The aim here is to find the strain along [001] under uniaxial stress that gives Si4Ge5Sn (I-4) a transverse strain of 0.179 %, within 0.030 %. All runs use GFN1-xTB, in tblite 0.8.0. The available runs are limited to -1, -0.5, +0.5 and +1 %.

Starting at +1 %, the value is -0.348 %.

The next run uses -0.5 % and gives 0.170 %. This choice follows from the last result, which was too low, and from the fact that a crystal that is stretched in one direction usually shrinks across it. This is within the tolerance. The search ends here.